This search targets an electronic permittivity of 2.984, within 0.080, among 11 crystals that contain bromine. Each candidate is calculated separately with PBEsol in VASP. The candidates and their band gap, as obtained in earlier calculations, are:

<table>
<tr><th>candidate</th><th>structure</th><th>band gap (eV)</th></tr>
<tr><td>K4H3Br</td><td>Pm-3m</td><td>3.1</td></tr>
<tr><td>Cs3BrCl2</td><td>P-6m2</td><td>4.5</td></tr>
<tr><td>CsCaI2Br</td><td>Pmmm</td><td>3.6</td></tr>
<tr><td>Cu3BrCl2</td><td>I4/mmm</td><td>0.3</td></tr>
<tr><td>KBr</td><td>rock salt</td><td>4.3</td></tr>
<tr><td>KAgBr2</td><td>P4/mmm</td><td>0.9</td></tr>
<tr><td>NaAgBr2</td><td>P4/mmm</td><td>0.8</td></tr>
<tr><td>Li2IBr</td><td>R3m</td><td>3.9</td></tr>
<tr><td>Rb2SnBr4Cl2</td><td>I4/mmm</td><td>1.3</td></tr>
<tr><td>Li4BrN</td><td>R-3m</td><td>1.7</td></tr>
<tr><td>Sr2BBrN2</td><td>R-3m</td><td>2.4</td></tr>
</table>

For crystals that contain bromine, a lower electronic permittivity has mostly been found together with a larger band gap, and the selection relies on this. Starting with Li4BrN, we obtain an electronic permittivity of 4.448. The result exceeds the target. We turn to K4H3Br, whose band gap is larger at 3.1 eV, and obtain 2.756. A straight line through the last two results puts the target at a band gap of about 2.9 eV. Of the remaining candidates, Sr2BBrN2 comes nearest (2.4 eV) and gives 3.687. Outcome of the search: no match. The guiding rule and the data so far call for a band gap between 2.4 eV and 3.1 eV. No untried candidate lies in this window. Across three runs, the closest value, 2.756, was obtained for K4H3Br.